## Finding the share of Sb replaced by P that gives InSb (zinc blende) the wanted volume per atom

We want to find the share of Sb replaced by P at which InSb (zinc blende) has a volume per atom of 33.756 Å³, give or take 0.500 Å³. To find it, we run PBE in VASP 6.6.1. The set of possible runs is limited to 0, 25, 50, 75 and 100 %.

Starting at 75 %, the result is 28.803 Å³. That's too low, but one run doesn't tell us which way to go, so we try 50 % next. It gives 31.233 Å³.

If we draw a straight line through the last two runs, it reaches the target at about 24 %. The nearest setting we can use is 25 %, and that gives 33.799 Å³. That is within the tolerance, so the search ends here, after three runs.